## Candidates for a target minimum direct gap among sheets that contain selenium

Among 11 sheets that contain selenium, a crystal with a minimum direct gap of 0.260 eV ± 0.030 eV is sought. Candidates are calculated one by one with rev-vdW-DF2 in VASP.

Earlier calculations give the following values of the mean nearest-neighbour distance for the candidates.

```json
[
  {"candidate": "Ge2Sb2Se5", "form": "single layer", "mean nearest-neighbour distance (Å)": 2.807},
  {"candidate": "Mo4Te2SeS5", "form": "single layer", "mean nearest-neighbour distance (Å)": 2.467},
  {"candidate": "W2SnSe2S4", "form": "2 layers", "mean nearest-neighbour distance (Å)": 2.470},
  {"candidate": "GeSe", "form": "5 layers", "mean nearest-neighbour distance (Å)": 2.608},
  {"candidate": "HfSn2Se5S", "form": "2 layers", "mean nearest-neighbour distance (Å)": 2.663},
  {"candidate": "Ge3SnSe4", "form": "single layer", "mean nearest-neighbour distance (Å)": 2.581},
  {"candidate": "Sb6Te7Se2", "form": "2 layers", "mean nearest-neighbour distance (Å)": 2.941},
  {"candidate": "Al8Te2Se3S3", "form": "2 layers", "mean nearest-neighbour distance (Å)": 2.443},
  {"candidate": "AlGe2SbSe5", "form": "single layer", "mean nearest-neighbour distance (Å)": 2.729},
  {"candidate": "Ti2Tl2AsPSe10", "form": "single layer", "mean nearest-neighbour distance (Å)": 2.439},
  {"candidate": "BiSbSe3", "form": "3 layers", "mean nearest-neighbour distance (Å)": 2.881}
]
```

The selection uses a trend seen in earlier results for sheets that contain selenium: a larger mean nearest-neighbour distance mostly comes with a smaller minimum direct gap.

First, HfSn2Se5S is calculated, giving 0.712 eV.

The value is above the target. The next candidate, BiSbSe3, has a larger mean nearest-neighbour distance (2.881 Å) and gives 0.278 eV.

This is within the tolerance of the target, so this crystal is the one sought.